Band gap of AgIO4 (I-42m) as a function of thickness of a film with (110) faces

Calculations with PBE in GPAW 26.7.0 with local orbitals are used to find the thickness of a film with (110) faces at which AgIO4 (I-42m) attains a band gap of 0.40 eV, to within 0.04 eV. Runs can be carried out at 3.7, 7.4, 11.1 and 14.7 Å, and at no other setting.

A first calculation at 3.7 Å yields 1.27 eV. The value from the first run, made at the end of the available range, is too high. The search accordingly moves to the settings that remain on one side, beginning with 11.1 Å, which gives 0.55 eV.

The value moved toward the target without reaching it, and the search continues further at 14.7 Å, which gives 0.41 eV. This is within the tolerance, and the search ends after three runs.